The aim here is to find the strain along [001] under uniaxial stress at which the volume per atom of Cu2AgSn (Pm) reaches 16.35 Å³, to within 0.01 Å³. This was done with calculations using PBE in VASP. Only a fixed set of settings was available for the calculations, namely 0, +1.2, +2.4 and +3.6 %, so the answer has to be one of these.

The search began with a run at +2.4 %, giving 16.44 Å³. It is known that stretching a crystal usually gives it more volume. As the result up to this point was too high, this pointed towards 0 %, which gave 16.35 Å³. As this falls within the tolerance, no further runs were needed.